Selection of crystals of four elements by mean nearest-neighbour distance

Which of 12 crystals of four elements has a mean nearest-neighbour distance of 2.58 Å, within 0.02 Å? The mean nearest-neighbour distance is calculated for one candidate at a time with PET-OMat-S in UPET 0.3.1. The mean atomic mass is available for all candidates before the search. The list follows.

\begin{tabular}{lrr}
\hline
candidate & structure & mean atomic mass (u) \\
\hline
Nb5TeSeS2 & Cm & 82 \\
Zn7Hg2Te6S3 & Cm & 96 \\
ZnIn2SnP4 & Amm2 & 67 \\
Al3NiAgIr & P4mm & 73 \\
MgTi2CoO6 & R3 & 27 \\
ZrHf2TiO8 & Cmmm & 52 \\
Li2MnCoAs2 & P-4m2 & 46 \\
KLaSn2O6 & P4/mmm & 51 \\
Al2Ga2SbAs3 & Amm2 & 67 \\
Al3NiCuPt & Amm2 & 66 \\
Ba2InAsO6 & P4/mmm & 56 \\
In5Sb2AsP2 & Cm & 95 \\
\hline
\end{tabular}

The choice is guided by earlier results for crystals of four elements. In these, a higher mean atomic mass mostly comes with a larger mean nearest-neighbour distance.

First candidate: Ba2InAsO6, with a mean nearest-neighbour distance of 2.15 Å. This is too low. A crystal with a higher mean atomic mass is next: In5Sb2AsP2, with 95 u. It gives 2.66 Å. Above the target. The search turns to Nb5TeSeS2, whose mean atomic mass is 82 u, a lower value. Its result is 2.59 Å. This crystal is the match. The search took three runs.